Screening crystals that contain germanium by band gap

Target: a band gap of 1.43 eV, within 0.05 eV. Candidates: 9 crystals that contain germanium. Method: LDA in GPAW 26.7.0, one calculation per candidate.

The table below shows each candidate's mean nearest-neighbour distance, as found in earlier calculations.

```
candidate          mean nearest-neighbour distance (Å)
AuGe4 (Ccce)                                      2.60
Si2Ge (P-3m1)                                     2.36
VSiGe (I4mm)                                      2.56
NiPdSiGe (Pmn2_1)                                 2.35
MgGeO3 (P4mm)                                     1.85
GeSeS (Pc)                                        2.27
Hf4AlGeC2 (P-6m2)                                 2.40
ZrGeO4 (P-4m2)                                    1.93
Si5Ge3 (P-4m2)                                    2.37
```

Previous results for crystals that contain germanium point to a simple pattern. Where the mean nearest-neighbour distance is larger, the band gap is mostly smaller, and the search follows that.

For the first candidate, NiPdSiGe, the calculated band gap is 0.00 eV. Since the value falls short, we turn to MgGeO3, with a smaller mean nearest-neighbour distance of 1.85 Å. The result is 1.46 eV. That matches 1.43 eV closely enough, so this crystal is the one.